To find a crystal among 12 crystals of space group P1 whose band gap equals 0.6 eV within 0.1 eV, we calculated the band gap candidate by candidate using PBE in VASP 6.6.1. The table below lists the volume per atom of each candidate, as known from earlier calculations.

<table>
<tr><th>candidate</th><th>volume per atom (Å³)</th></tr>
<tr><td>In4Sb2AsP</td><td>32.1</td></tr>
<tr><td>LuScSiGeO7</td><td>12.7</td></tr>
<tr><td>ScAl2Ga2N5</td><td>9.7</td></tr>
<tr><td>Pb4TeS3</td><td>29.0</td></tr>
<tr><td>AlGaIn2Sb4</td><td>33.2</td></tr>
<tr><td>Sc2GaInN4</td><td>14.2</td></tr>
<tr><td>Mg3ZnGe2Sn2N8</td><td>13.1</td></tr>
<tr><td>Ta6NbSbN8O8</td><td>13.8</td></tr>
<tr><td>Al5Ga3Sb7As</td><td>29.3</td></tr>
<tr><td>MgZn2HgSe2S2</td><td>24.2</td></tr>
<tr><td>AlGa3In2AsP5</td><td>23.0</td></tr>
<tr><td>Si5Ge7N16</td><td>11.8</td></tr>
</table>

For crystals of space group P1, a larger volume per atom has mostly been found alongside a smaller band gap in earlier results, which informed the order in which candidates were examined. The initial calculation, for Ta6NbSbN8O8, gives 2.0 eV. As the value lies above the target, the search continued with AlGa3In2AsP5, which has a larger volume per atom of 23.0 Å³ and gives 1.1 eV. A straight line through the last two results puts the target at a volume per atom of about 28.1 Å³. Of those left, Pb4TeS3 comes nearest (29.0 Å³), and it gives 0.6 eV. The crystal thus meets the target of 0.6 eV within the tolerance and is the one the search was aimed at.